## Search over the strain along [001] under uniaxial stress for a target uniaxial stress of HfTa3 (Cmmm)

We searched for the strain along [001] under uniaxial stress that brought the uniaxial stress of HfTa3 (Cmmm) to -2.17 GPa, within 0.50 GPa, using PBEsol calculations performed with GPAW. The grid of settings comprised -3, -1.5, +1.5 and +3 % only.

A first calculation was made at +1.5 % and gave 2.63 GPa. Because more stretching needs more tensile stress, and the result up to that point was too high, -3 % was chosen next. It gave -4.65 GPa. According to a linear estimate based on the last two runs, the target lay at about -1.5 %. The next run was therefore made at -1.5 %, giving -2.27 GPa. This lay close enough to the target of -2.17 GPa, and the search stopped after three runs.